The question here is which of 12 films with (110) faces has an ionisation energy of 5.157 eV, to within 0.070 eV. We calculate the ionisation energy for one candidate at a time with RPBE in VASP. The crystal structures were relaxed beforehand with PBEsol.

Earlier calculations give the following band gaps for the candidates.

```
candidate     crystal structure                     film  band gap (eV)
GaAs(110)           zinc blende                   18.1 Å           0.91
WSiO4(110)               I4_1md                    8.7 Å           0.40
AlSb(110)           zinc blende                   10.9 Å           0.51
Cd3Te2S(110)                  –   14 Å, S at the surface           1.01
ZrO2(110)              I4_1/amd                    4.2 Å           2.76
PbCl2(110)             fluorite                    4.9 Å           3.74
TiSnS4(110)                Imma                    5.0 Å           0.81
LiAgCl2(110)             P4/mmm                    5.3 Å           1.88
ZrHfO4(110)              I4_1/a                    7.1 Å           3.60
InAs(110)           zinc blende                   10.7 Å           0.76
CdTe(110)                     –  14 Å, Te at the surface           1.40
BN(110)             zinc blende                    6.4 Å           2.27
```

Previous results for films with (110) faces point to a trend: a larger band gap mostly comes with a higher ionisation energy. The search follows this trend. Starting with GaAs(110), the result is 4.804 eV. Since the value is too low, a crystal with a larger band gap comes next. That is CdTe(110), at 1.40 eV, and it yields 5.153 eV. That makes this the crystal we were after, and the search is complete.